The refractive index of 9 crystals of space group Fm-3m that contain oxygen is to be calculated with r2SCAN+D3(BJ)-ATM in the unnamed code, one candidate at a time, until one meets 2.078 within 0.005.

For each candidate, the band gap has already been calculated, and these values are collected in the following table.

| candidate | band gap (eV) |
|---|---|
| Sr2NbAlO6 | 3.508 |
| Sr2NbGaO6 | 3.828 |
| Sr2HfSiO6 | 4.928 |
| Sr2ScNbO6 | 3.286 |
| Ba2ScTaO6 | 3.643 |
| Sr2LaNbO6 | 3.637 |
| Sr2TaAlO6 | 4.194 |
| Sr2NbInO6 | 4.189 |
| K2TaNbO6 | 2.256 |

The choice of candidates was guided by earlier results for crystals of space group Fm-3m that contain oxygen, in which a larger band gap mostly came with a lower refractive index.

Starting with Sr2LaNbO6, the calculated refractive index is 2.058. The value falls short of the target, so the next candidate has a smaller band gap. This is Sr2NbAlO6, with 3.508 eV, and it gives 2.059. The result is below the target, so Sr2ScNbO6, with a smaller band gap of 3.286 eV, is calculated next and gives 2.118. Taken together, the results so far and the rule that guided the search place the wanted crystal at a band gap between 3.286 eV and 3.508 eV, yet none of the candidates still untried falls in that interval. The closest result came from Sr2NbAlO6, at 2.059, and the search ends here after three runs.